Finding the biaxial strain in the (001) plane at which Ba2PdO3 (Immm) reaches a wanted band gap

For Ba2PdO3 (Immm), we ask which biaxial strain in the (001) plane gives a band gap of 0.24 eV, with a tolerance of 0.01 eV, and answer it with r2SCAN runs in VASP 6.6.1. Runs can be performed at -1.5, 0, +1.5 and +3 %, but not at any intermediate setting.

We start at +3 %, which gives 0.20 eV. Our first choice was an extreme setting, and its result was too low. All remaining candidates therefore lie on one side, and 0 % comes next, with a result of 0.27 eV.

A straight line through the last two runs reaches the target at about +1.3 %. The nearest available setting, +1.5 %, gives 0.24 eV. This matches the target of 0.24 eV within the tolerance, so the search ends.